### Searching for a wanted minimum direct gap across crystals that contain germanium

We have 9 crystals that contain germanium, and we want to find one with a minimum direct gap of 0.772 eV, within 0.050 eV. The minimum direct gap is calculated with PBEsol in GPAW, one candidate at a time.

Here are the candidates together with their volumes per atom, taken from earlier calculations.

```
candidate	structure	volume per atom (Å³)
Ge3SnO8	Cmmm	10.1
Ag2GePbO4	Ama2	14.8
SiGe7	Cm	22.6
Si3Ge	Cmcm	20.8
Rb2Ge2Br3Cl3	P-4m2	29.9
Ti2GeSnO8	Cmm2	10.6
Ba3GeS4	Pm-3m	29.5
Ge2SnN4	P2_1/m	13.8
Si5GeC6	P31m	10.7
```

When we choose among the candidates, a pattern from earlier results helps. In crystals that contain germanium, those with a larger volume per atom mostly have a smaller minimum direct gap. We start with Ag2GePbO4, whose minimum direct gap comes out as 1.440 eV. Since the value exceeds the target, the next candidate should have a larger volume per atom. The calculation for SiGe7, whose volume per atom is 22.6 Å³, gives 0.190 eV. If we draw a straight line through the last two results, it reaches the target at a volume per atom of roughly 19.0 Å³. The closest remaining candidate is Si3Ge (20.8 Å³), which gives 0.439 eV. The search has now run its course without finding the crystal it was looking for. Based on the results and the rule we followed, the volume per atom of that crystal should lie between 14.8 Å³ and 20.8 Å³. The remaining candidates all lie outside this range. For reference, the closest result was that of Si3Ge, at 0.439 eV.